# Finding the share of S replaced by Se that gives ZrS2 (CdI2 type) a chosen lattice parameter c

Using r2SCAN+D3(BJ) in VASP, we vary the share of S replaced by Se for ZrS2 (CdI2 type) until its lattice parameter c comes to 5.94 Å, within 0.02 Å. Only the settings 0, 25, 50, 75 and 100 % are available for runs.

The first run, at 100 %, gives 6.17 Å. Since the first run already used a setting at the edge of the range and gave too high a value, only one direction is left. The run with 75 % gives 6.11 Å. A straight line through the last two runs reaches the target at about 4 %. The nearest available setting is 0 %, which gives 5.84 Å. From the last two runs, a linear estimate places the target at about 28 %. At 25 %, the nearest available setting, we obtain 5.95 Å. This result is close enough to 5.94 Å, so we stop here.

All of the runs mentioned so far are collected below in the order they were made.

```
share replaced (%)  c (Å)
100                  6.17
75                   6.11
0                    5.84
25                   5.95
```